Finding the pressure that gives Zn2CdHg3O6 (P3m1) a set change in volume per atom

Task: find the pressure at which the change in volume per atom of Zn2CdHg3O6 (P3m1) reaches -2.6 % within 0.4 %, using PET-MAD-S 1.6 calculations in UPET. Runs can be made at 3, 6, 9 and 12 GPa only.

Start at 9 GPa, which gives -7.9 %.

This is too low. To find the direction, a second run at 3 GPa gives -2.9 %.

This matches -2.6 % within the tolerance. The search ends after two runs.